Here the task is to find, among 16 crystals of space group I-4m2, a crystal whose bulk modulus is 35 GPa, with a tolerance of 3 GPa. Each candidate is calculated separately with PET-OMat-S, running UPET. Here is the mean nearest-neighbour distance of each candidate, as found in earlier calculations.

| candidate | mean nearest-neighbour distance (Å) |
|---|---|
| Cs2RbGa9 | 2.87 |
| CoNiPt2 | 2.64 |
| BaFeCuAs2 | 2.63 |
| MgZn2Se2S | 2.45 |
| GeSn3C2 | 2.32 |
| Ga2InAs2P | 2.49 |
| CdCu2O3 | 2.02 |
| Al3BiAs2 | 2.55 |
| Al3Ga2SbAs4 | 2.51 |
| La2Ga5In5Co | 2.78 |
| Al2GaSb3 | 2.70 |
| Ga5SbAs2P2 | 2.47 |
| LaEuVPO8 | 1.78 |
| GePb3C2 | 2.43 |
| Al5As2N3 | 2.06 |
| GaIn2Sb3 | 2.79 |

Earlier results for crystals of space group I-4m2 show that those with a larger mean nearest-neighbour distance mostly have a lower bulk modulus. I use this to guide my choice.

To begin, I calculate CdCu2O3 and obtain a bulk modulus of 102 GPa. Too high, then. I move to Al3Ga2SbAs4, whose mean nearest-neighbour distance is larger at 2.51 Å, and get 60 GPa. Drawing a straight line through the two latest points, I expect the target at a mean nearest-neighbour distance of about 2.80 Å. I take GaIn2Sb3, at 2.79 Å, the nearest one left, and obtain 37 GPa. That is within the tolerance, so this is the crystal I was looking for.